Here is how I searched 12 crystals of space group Pm that contain silicon for a density of 7.14 g/cm³, within 0.20 g/cm³. The runs used PET-OMat-S in UPET 0.3.1, one candidate at a time. For guidance I used the mean atomic mass, which is known for all of them:

| candidate | mean atomic mass (u) |
|---|---|
| ZnGa6SiN8 | 39 |
| ZrSiGe3SnN8 | 41 |
| VNi2PtSi4 | 59 |
| NiCu2PtSi4 | 62 |
| Ni3Pd3SiGe2 | 74 |
| Ni3RuSi2Ge2 | 60 |
| Ni2Pd2Ir4Si5Ge3 | 91 |
| ZrNi2PtSi4 | 65 |
| Hf3PtSi4 | 105 |
| TaNiIr2Si4 | 92 |
| PdPt3Si2Ge2 | 112 |
| Ni4SiGe3 | 60 |

Earlier results help here. For crystals of space group Pm that contain silicon, those with a higher mean atomic mass mostly show a higher density. So the mean atomic mass guides the search.

The first run was for ZrSiGe3SnN8. It gave a density of 4.90 g/cm³. That falls short. A crystal with a higher mean atomic mass should help, so I ran ZrNi2PtSi4, whose mean atomic mass is 65 u. It gave 7.24 g/cm³. That matches 7.14 g/cm³ within the tolerance. This is the one. It took two runs.